**Finding the pressure that gives LiAg3H4F8 (R-3m) a chosen mean nearest-neighbour distance**

Our task is to find the pressure at which LiAg3H4F8 (R-3m) has a mean nearest-neighbour distance of 1.3914 Å, within 0.0020 Å. Calculations with PET-MAD-S 1.6, run in UPET, will answer it. The choice is restricted to 0, 1.5, 3 and 6 GPa, since these are the only settings at which a run can be made.

The search opens with a run at 0 GPa, which gives 1.4244 Å. So far the value is too high. Physics gives a clear hint here: pressure usually brings the atoms closer together. Following that hint, we move to 3 GPa and obtain 1.4062 Å. By a straight-line estimate from the two latest runs, we need about 5.4 GPa. The closest setting is 6 GPa, which gives 1.3924 Å. This result lies within the tolerance, which completes the search.